The question is at which biaxial strain in the (0001) plane the band gap of PtS2 (CdI2 type) reaches 0.384 eV, within 0.020 eV. Calculations with rev-vdW-DF2 in CP2K are used to answer it. The accessible settings are limited to -3.6, -2.4, -1.2 and 0 %.

The initial run is made at −3.6 % and gives 0.816 eV. The opening run, at an outermost setting, returned a value above the target. All remaining candidates lie on one side of it. The search continues with −1.2 %, which gives 0.550 eV.

A linear estimate from the last two results points to about +0.3 %. The closest setting that can be used is 0 %. It yields 0.371 eV. The target of 0.384 eV is thus met within the tolerance. The search ends after three runs.